The task here is to find, among 16 films that contain cadmium, a crystal whose ionisation energy is 4.38 eV within 0.10 eV. Each candidate is calculated in turn with HSE06@PBE in GPAW. The atomic positions and cell shapes had already been relaxed with r2SCAN before the present calculations. The table below lists the band gap of each candidate, as known from earlier calculations.

| candidate | crystal structure | film | band gap (eV) |
|---|---|---|---|
| ZnBeCdSe3(11-20) | P3m1 | 5.9 Å | 2.91 |
| Cd3TeSeS(100) | Imm2 | 4.4 Å | 2.37 |
| ZnCd2Se2S(100) | I-4m2 | 4.2 Å | 2.86 |
| CdSe(110) | zinc blende | 4.3 Å | 2.67 |
| MgCd2S3(010) | Imm2 | 12.2 Å | 2.94 |
| Zn2CdO3(110) | Cmc2_1 | 10.1 Å | 2.28 |
| Cd3Se2S(100) | I-4m2 | 6.5 Å | 2.31 |
| MgCdTe2(11-20) | R3m | 4.6 Å | 3.11 |
| BaCdSbF(100) | P4/nmm | 6.8 Å | 0.92 |
| ZnCd2Te3(100) | Imm2 | 8.9 Å | 2.23 |
| BaCd2P2(11-20) | P-3m1 | 4.5 Å | 1.66 |
| Cd2HgTe2S(010) | Imm2 | 6.7 Å | 1.47 |
| CdBiS2Br(100) | C2/m | 6.6 Å | 1.78 |
| Cd2PI(11-20) | P3m1 | 8.7 Å | 2.06 |
| Mg3ZnCd2Te6(010) | Cm | 6.8 Å | 2.61 |
| ZnCdSe2(11-20) | R3m | 6.2 Å | 2.50 |

We know from earlier results that, within films that contain cadmium, a larger band gap usually comes with a higher ionisation energy, and we let this guide the choice. The search opens with BaCdSbF(100), which gives 3.47 eV. The result lies below the target, and we therefore turn to a crystal with a larger band gap: BaCd2P2(11-20), whose band gap is 1.66 eV. It gives 4.34 eV. The result agrees with the target within the tolerance, so the search ends with this crystal.